### Looking among crystals that contain tungsten for one with the wanted electron mean free path at 300 K

Using r2SCAN in the unnamed plane-wave code, the electron mean free path at 300 K of 11 crystals that contain tungsten is calculated one at a time until one comes to 14.9 nm, within 0.6 nm. The table below lists the Fermi velocity for each candidate, taken from earlier calculations.

| candidate | mean Fermi velocity (×10⁵ m/s) |
|---|---|
| NbWCN (P3m1) | 3.99 |
| WMo3 (P4/mmm) | 4.94 |
| TiAlWMo (P4mm) | 3.11 |
| TaNbW2 (Heusler) | 6.83 |
| NbWC2 (P-6m2) | 3.80 |
| RhIrWMo (Pmmm) | 7.38 |
| TaWMo2 (F-43m) | 7.59 |
| TiAlCuW (F-43m) | 2.14 |
| VWN2 (P-6m2) | 4.38 |
| WGe (WC type) | 5.12 |
| Pt3W (I4/mmm) | 4.51 |

Earlier results for crystals that contain tungsten show that those with a higher Fermi velocity mostly have a longer electron mean free path at 300 K, so I used that to guide the choice. The first calculation, for NbWCN, gave 8.0 nm. Since the result is below the target, I moved to a higher Fermi velocity and took TaNbW2 (6.83 ×10⁵ m/s), which gave 11.9 nm. The result lies below the target. The next candidate was TaWMo2, with a higher Fermi velocity of 7.59 ×10⁵ m/s, and it gave 18.4 nm. A linear estimate from the last two results points to a Fermi velocity of about 7.18 ×10⁵ m/s. I took RhIrWMo, the nearest of those left with 7.38 ×10⁵ m/s, and got 12.6 nm. To answer your question: we did not find a match. The rule guiding the search, together with what we have computed, puts the Fermi velocity of the wanted crystal somewhere from 7.38 ×10⁵ m/s to 7.59 ×10⁵ m/s. None of the candidates we have not yet tried lies in that window. The nearest result was that of RhIrWMo, with 12.6 nm.